This search uses PBEsol in the unnamed plane-wave code to find the biaxial strain in the (001) plane at which NiPd2PtGe4 (Pm) reaches a mean nearest-neighbour distance of 2.411 Å within 0.001 Å. The calculations can only be run at the following settings: -4.5, -3, -1.5 and 0 %.

At 0 %, the starting point, the calculation yields 2.436 Å. The result so far is too high. Since stretching a crystal usually moves its atoms apart, the next setting should lie on the side that corrects this, so we ran -3 %, which gave 2.418 Å. A linear estimate from the last two runs puts the target at roughly -4.2 %. The nearest setting available is -4.5 %, and the run there yields 2.411 Å. This result meets the target within the tolerance, so we stopped the search at this point.